Task: find the strain along [010] under uniaxial stress that brings the band gap of MoO3 (P2_1/m) to 1.811 eV (tolerance 0.007 eV). Method: PBE+D2, program: Quantum ESPRESSO. The crystal structures had been relaxed with rev-vdW-DF2 beforehand. The set of settings for which results can be obtained is limited to -0.5, 0, +0.5 and +1 %.

A first calculation at 0 % returns 1.769 eV.

Too low, direction unknown. Second run at +0.5 %: 1.725 eV.

The linear estimate from the last two runs is about -0.48 %. The next run is at the nearest setting, -0.5 %, and gives 1.815 eV.

The tolerance is met, so no further run is needed.